Our goal was a lattice parameter a of 3.407 Å, within 0.010 Å, for CdCu2SnO4 (P-3m1). The question was which pressure gave this, and we found out by calculation with PBEsol in the unnamed code. We could only run calculations at 0, 5, 10, 15 and 20 GPa, so we limited the search to these settings.

Our first run was at 10 GPa. It gave 3.258 Å. At this point the value was too low. We knew that pressure usually shortens the lattice parameters, so we chose 0 GPa as the next setting, on the side that this pointed to. It gave 3.407 Å. This was within the tolerance, so the search stopped here.